# Dependence of the mean nearest-neighbour distance of Hf8C5 (R-3m) on share of Hf replaced by Ta

For Hf8C5 (R-3m), the share of Hf replaced by Ta yielding a mean nearest-neighbour distance of 2.183 Å to within 0.002 Å is sought. MACE-MPA-0 calculations with MACE are used for this purpose. Only the settings 0, 12.5, 62.5, 87.5 and 100 % were accessible to the calculations.

The search is started at 87.5 %, where 2.186 Å is obtained. The result is too high. Since a single run does not indicate which direction to take, a further calculation at 62.5 % is made, yielding 2.199 Å. As the value moved away from the target, the search is turned around, and the next run at 100 % yields 2.182 Å. The search is concluded at 100 %, where 2.182 Å meets the target. Three runs were performed in total.